Target mean nearest-neighbour distance for NiPd2PtGe4 (Pm): search over biaxial strain in the (100) plane

For NiPd2PtGe4 (Pm), the biaxial strain in the (100) plane giving a mean nearest-neighbour distance of 2.464 Å within 0.001 Å is located by calculations with SevenNet-l3i5 in SevenNet. Runs can be performed at -3, -1.5, 0, +1.5 and +3 %, and at no other setting.

The search starts at +3 %, with a result of 2.472 Å. It is known that stretching a crystal usually moves its atoms apart. As the value was too high, the search moved to 0 %, and the result was 2.459 Å. From a straight line through the two latest runs, the target lies at about +1.2 %. The nearest setting available is +1.5 %. It gives 2.465 Å. The deviation from the target is within the tolerance. The search therefore ends.